Finding the biaxial strain in the (0001) plane that gives Zn2GeSnO6 (R3) a prescribed density

The question to be answered is at which biaxial strain in the (0001) plane the density of Zn2GeSnO6 (R3) reaches 6.557 g/cm³, within 0.010 g/cm³. It is answered by calculations with r2SCAN in the unnamed plane-wave code. The settings at which a calculation may be performed are restricted to 0, +1, +2 and +3 %.

The first run, at 0 %, gives 6.707 g/cm³.

It is known that stretching a crystal usually lowers its density. With the current value too high, the setting is therefore moved to +1 %, and 6.633 g/cm³ is obtained.

The linear estimate from the last two runs is about +2.0 %. Since +2 % is the nearest available setting, it is chosen, and it gives 6.559 g/cm³.

The target of 6.557 g/cm³ is thus met at +2 %, where 6.559 g/cm³ is obtained. In all, three runs were needed.